Of 13 crystals that contain zinc, one is sought whose effective electron mass comes to 0.11 mₑ, within 0.01 mₑ. Each candidate is calculated in turn with WC in FLEUR. The geometries used here had been relaxed with PBEsol.

The band gap of each candidate is known from earlier calculations and is listed below.

```
candidate	structure	band gap (eV)
ZrZnAl2N4	Pm	2.426
K2MgZnF6	Fm-3m	5.636
MgZn3Se2S2	P3m1	1.659
ZnTe	zinc blende	1.202
MgZn2Se3	P3m1	1.407
MgZnGa4O8	F-43m	2.808
ZnO	wurtzite	0.702
Zn2Cd2SeS3	P3m1	0.680
ZnSe	zinc blende	1.207
MgZn2O3	P3m1	1.205
ZnAl2SnN4	Pm	0.782
Mg2ZnO3	P-3m1	3.079
ZnIn4CdO8	F-43m	1.064
```

For crystals that contain zinc, earlier results link a larger band gap to a larger effective electron mass in most cases. The choice of the next candidate follows this trend.

1. For the first candidate, MgZnGa4O8, the effective electron mass comes out as 0.26 mₑ.
2. The value is too high. With a smaller band gap of 1.202 eV, ZnTe is next and gives 0.08 mₑ.
3. Drawing a straight line through the last two results gives a band gap of about 1.470 eV. MgZn2Se3, with 1.407 eV, lies nearest and yields 0.11 mₑ.

The result lies within the tolerance, so this crystal is the one sought. The search took three runs.